Calculations with PBEsol in VASP are made, one candidate after another, to find which of 10 crystals of space group I-42d reaches a minimum direct gap of 4.90 eV within 0.20 eV.

The following table gives the mean atomic mass of every candidate, which is available beforehand:

```
candidate	mean atomic mass (u)
SiS2	30.74
CdZnS2	60.48
MgSnN2	42.76
MgSnP2	51.24
NaBO2	16.45
NaPN2	20.49
MgSnAs2	73.21
AlAuS2	72.02
SrGeH2O4	28.28
Lu2MgS4	71.78
```

Earlier results for crystals of space group I-42d show that those with a higher mean atomic mass mostly have a smaller minimum direct gap. This guides the choice of candidates. The search begins with MgSnAs2. Its minimum direct gap is calculated to be 0.47 eV. This is too low, so a crystal with a lower mean atomic mass is taken next: NaPN2, whose mean atomic mass is 20.49 u. It gives 4.78 eV. This crystal therefore meets the requirement, and the search ends.